GaFe2Co3 (P4/mmm): adjusting biaxial strain in the (100) plane to reach a set mean nearest-neighbour distance

Runs with PET-OMat-S in UPET 0.3.1 search for the biaxial strain in the (100) plane that brings the mean nearest-neighbour distance of GaFe2Co3 (P4/mmm) to 2.478 Å, within 0.001 Å. At -3, -1.5, 0, +1.5 and +3 % a run is possible, and at no other setting.

At -1.5 %, the first result is 2.453 Å. Current value: too low. It is known that stretching a crystal usually moves its atoms apart. Accordingly, +1.5 % comes next and gives 2.468 Å. From the last two runs, a linear estimate gives roughly +3.5 %. +3 % is the nearest setting on offer, and it yields 2.478 Å. This lies within the tolerance. Done in three runs.